## Dependence of the lattice parameter a of ZnCd5O6 (P-3m1) on pressure

At which pressure does the lattice parameter a of ZnCd5O6 (P-3m1) equal 3.17 Å, within 0.01 Å? The question is answered by r2SCAN calculations in VASP 6.6.1. No settings other than 0, 5, 10 and 20 GPa are accessible to calculation.

At 0 GPa, the first run yields 3.28 Å. At this stage the result was too high. It is known that pressure usually shortens the lattice parameters. Accordingly, the search moved to 10 GPa, where the calculated value was 3.22 Å. Drawing a straight line through the two latest results gives about 18.3 GPa for the target. The run is made at 20 GPa, the nearest available setting, and yields 3.17 Å. This satisfies the tolerance. In total the search comprised three runs.